# Search for the biaxial strain in the (0001) plane at which NaAlO2 (R-3m) reaches a set in-plane stress

I want to find the biaxial strain in the (0001) plane at which NaAlO2 (R-3m) has an in-plane stress of 6.60 GPa, within 0.80 GPa. For this, I run PBE calculations in VASP. The set of settings I can compute is fixed to -2.4, -1.2, +1.2 and +2.4 %, and no other setting can be checked.

Run 1 is at +1.2 %. It gives 4.45 GPa.

The last run left the value too low. Given that more stretching needs more tensile stress, the next setting should be +2.4 %. With it I get 8.51 GPa.

No available setting meets the tolerance. The target of 6.60 GPa lies between the results for +1.2 % and +2.4 %, which are neighbouring settings, but neither result is close enough. The closer of the two is +2.4 %, at 8.51 GPa. A straight line between the two results reaches 6.60 GPa at about +1.8 %.